### Finding a crystal with the right mean nearest-neighbour distance among crystals of space group Cm that contain selenium

The task is to pick, from 12 crystals of space group Cm that contain selenium, the one whose mean nearest-neighbour distance is 2.6283 Å within 0.0200 Å. We work through the candidates one by one, using PBEsol in GPAW.

For every candidate, the mean atomic mass is already known. The table lists it.

```json
[
  {"candidate": "Al2Ga2Se3S3", "mean atomic mass (u)": 53},
  {"candidate": "CdSnTeSe", "mean atomic mass (u)": 109},
  {"candidate": "Sn5PbTeSe2S3", "mean atomic mass (u)": 99},
  {"candidate": "Cu2HgSnSe3S", "mean atomic mass (u)": 89},
  {"candidate": "Sc3SbTe3Se3", "mean atomic mass (u)": 88},
  {"candidate": "Bi3SbTe3Se3", "mean atomic mass (u)": 137},
  {"candidate": "GeSnSeS", "mean atomic mass (u)": 76},
  {"candidate": "Pt2Te3Se", "mean atomic mass (u)": 142},
  {"candidate": "Ge2Bi2Te3Se2", "mean atomic mass (u)": 123},
  {"candidate": "Na2HgSnSe3S", "mean atomic mass (u)": 79},
  {"candidate": "Ge6TeSe5", "mean atomic mass (u)": 80},
  {"candidate": "Ba4Y2ScInSe10", "mean atomic mass (u)": 93}
]
```

Earlier results for crystals of space group Cm that contain selenium show that those with a higher mean atomic mass mostly have a larger mean nearest-neighbour distance. We can use this to guide our choice. The first candidate is CdSnTeSe, and its mean nearest-neighbour distance comes out as 2.8809 Å. The result is above the target. Following the rule of thumb, we move to a lower mean atomic mass and choose GeSnSeS (76 u), which gives 2.6086 Å. This is within the tolerance of the target, so this crystal is the one we were looking for.